The aim of this search is to find which of 8 crystals that contain iridium has a density of states near the Fermi level of 0.25 states/eV per atom, within 0.01 states/eV per atom. The density of states near the Fermi level is calculated with PBE in Elk 10.4.9 for one candidate at a time.

The mean atomic mass of every candidate is already known and is listed in the following table.

```
candidate     structure  mean atomic mass (u)
Mn6NiIr           P-6m2                 72.57
NiIrSi     half-Heusler                 93.00
ZnGa2Ir2         I4/mmm                117.85
IrTe2         CdI2 type                149.14
Mn6PtIr           P-6m2                 89.62
IrMoSi     half-Heusler                105.42
TiAlCoIr           Pmmm                 81.50
AlPtIrAs         Pmn2_1                122.30
```

Earlier results suggest a useful rule for crystals that contain iridium: where the mean atomic mass is higher, the density of states near the Fermi level is mostly lower. The search followed this rule in choosing candidates.

The first candidate is NiIrSi, and its density of states near the Fermi level comes out as 0.88 states/eV per atom. As this is above the target, the next candidate is AlPtIrAs, whose mean atomic mass of 122.30 u is higher. Its calculation yields 0.25 states/eV per atom. This crystal therefore meets the target of 0.25 states/eV per atom, and no further candidates need to be examined.